Which of 12 crystals that contain molybdenum has a Young's modulus of 335.88 GPa, within 10.00 GPa? You calculate the Young's modulus for one candidate at a time with PET-MAD-S 1.6 in UPET 0.3.1.

We start from known values. The next table gives the volume per atom of each candidate from earlier work.

| candidate | volume per atom (Å³) |
|---|---|
| HfMo5N6 (P-6m2) | 10.2 |
| VZn6Mo (P4/mmm) | 13.7 |
| VMo2N3 (R32) | 9.6 |
| Nb2Mo3 (C2/m) | 16.6 |
| Ta2Mo2CN (P2/m) | 12.9 |
| ZrMoN2 (P-3m1) | 11.3 |
| MoPb2 (P6_222) | 22.1 |
| BaMoO3 (cubic perovskite) | 13.2 |
| TaWMoC2 (R3m) | 12.0 |
| NaMoSe3 (cubic perovskite) | 24.8 |
| WMoPb2O8 (I-4) | 14.9 |
| ZrHfMo2N4 (P-6m2) | 11.0 |

The choice follows a trend from earlier results for crystals that contain molybdenum. Where the volume per atom is larger, the Young's modulus is mostly lower.

VZn6Mo comes first, with a Young's modulus of 193.84 GPa. Too low, so you choose VMo2N3, whose volume per atom is smaller at 9.6 Å³. The calculation gives 374.13 GPa. Joining the last two results by a straight line, you expect the target at a volume per atom of about 10.5 Å³. You pick HfMo5N6, at 10.2 Å³, and get 359.07 GPa. To bring the value down, you take ZrHfMo2N4, with a larger volume per atom (11.0 Å³), and obtain 369.38 GPa. With ZrHfMo2N4, the value moves the wrong way. The volume per atom does not tell the whole story, so you keep searching. Since the value exceeds the target, TaWMoC2 comes next, with a larger volume per atom of 12.0 Å³. It gives 329.77 GPa. That matches the target of 335.88 GPa, and the search ends after five runs.